Calculations with PBEsol in GPAW were used to find at which biaxial strain in its plane the electron affinity of PtSnSe4 (single layer) came to 4.701 eV, within 0.004 eV. The structures used here had first been relaxed with PBE. The calculations could be set up only at the following settings: -3, -1.5, 0, +1.5 and +3 %.

The search began at 0 %, which gave 4.716 eV.

The value was above the target. With only one run the direction was unknown, so a second run followed at +3 %, giving 4.763 eV.

A straight line through the last two runs reached the target at about -1.0 %. The nearest available setting was -1.5 %, which gave 4.699 eV.

The result matched the target of 4.701 eV within the tolerance, and no further runs were made.